Picking one of the crystals that contain potassium by its density

The goal is to find which of 14 crystals that contain potassium has a density of 3.1 g/cm³, within 0.2 g/cm³. The density is calculated with MACE-MPA-0 in MACE 0.3.16, one candidate at a time. The table below shows the known mean atomic mass of each candidate.

| candidate | structure | mean atomic mass (u) |
|---|---|---|
| KLaTi2O6 | I-42m | 36.97 |
| KLaSn2O6 | P4/mmm | 51.14 |
| KGdIr2S6 | P4/mmm | 77.31 |
| KNa2AuO2 | I4mm | 52.34 |
| KTlPb2I6 | Amm2 | 141.93 |
| KLaMgH6 | P3m1 | 23.15 |
| KCoF3 | cubic perovskite | 31.01 |
| KLuTe2 | R-3m | 117.32 |
| K2MgSiO4 | F-43m | 24.32 |
| KLiTi4O8 | F-43m | 26.11 |
| KNa2LiO2 | I4mm | 20.67 |
| KAlGeO4 | P31c | 28.96 |
| KOs2S6 | Fd-3m | 67.99 |
| KBaZrNbO6 | F-43m | 45.66 |

We use a trend to guide the search. For crystals that contain potassium, earlier results link a higher mean atomic mass to a higher density in most cases.

1. I started with KLuTe2. The calculation gives 5.6 g/cm³.
2. The value lies above the target. A crystal with a lower mean atomic mass is therefore next. This is KNa2AuO2, at 52.34 u. The result is 4.6 g/cm³.
3. Since the value is too high, the search moves to a lower mean atomic mass. The next candidate is KNa2LiO2, with 20.67 u. It gives 2.0 g/cm³.
4. A linear estimate from the last two results gives a mean atomic mass of about 34.07 u. The closest remaining candidate is KLaTi2O6, at 36.97 u. Its result is 5.1 g/cm³.
5. Following a linear estimate, the target should lie at a mean atomic mass of about 26.45 u. No remaining crystal is closer to this than KLiTi4O8, at 26.11 u. Its result is 3.6 g/cm³.
6. I drew a straight line through the last two results. It meets the target at a mean atomic mass of roughly 22.49 u. KLaMgH6 is nearest to this, with 23.15 u, and gives 3.3 g/cm³.

The target of 3.1 g/cm³ is met within the tolerance. The search over crystals took six runs.